# Tuning the elastic constant C13 of LuVO4 (I4_1/amd) by pressure

Runs with PBEsol in VASP are used to pin down the pressure at which the elastic constant C13 of LuVO4 (I4_1/amd) equals 110.75 GPa, to within 1.00 GPa. For reference, the available settings are 0, 3, 6 and 9 GPa, and no others.

At 0 GPa the calculation returns 92.89 GPa. Value too low on the first run, at the limit of the range. With only one side left to try, 3 GPa is the obvious next step. It returns 102.40 GPa. Drawing a straight line through the last two points puts the target near 5.6 GPa. We run the nearest available setting, 6 GPa, and get 111.41 GPa. Inside the tolerance, so no further runs are needed. Three runs in all.